# In search of the right biaxial strain in the (001) plane: the mean nearest-neighbour distance of Cu3AsS4 (Pmn2_1)

Calculations with PBE+D3(BJ), performed in CP2K, are used to locate the biaxial strain in the (001) plane at which Cu3AsS4 (Pmn2_1) has a mean nearest-neighbour distance of 2.2752 Å, within 0.0008 Å. Within this study, a crystal can be computed at 0, +0.5, +1 and +1.5 % only.

At +0.5 %, the starting point, the calculation returns 2.2684 Å.

It is well established that stretching a crystal usually moves its atoms apart. As the current result was too low, the setting +1.5 % was the sensible next choice, and it returned 2.2771 Å.

The target lies between the results at +0.5 % and +1.5 %, so the next run is at +1 %, between the two. It gives 2.2731 Å.

This search finds no suitable setting. The results for the neighbouring settings +1 % and +1.5 % enclose 2.2752 Å, though neither comes within the tolerance. The nearer result belongs to +1.5 %, at 2.2771 Å, and a linear interpolation between the pair meets the target at about +1.26 %.

Taken together, the runs described above are set out in the table that follows, in chronological order.

| strain (%) | mean nearest-neighbour distance (Å) |
|---|---|
| 0.5 | 2.2684 |
| 1.5 | 2.2771 |
| 1 | 2.2731 |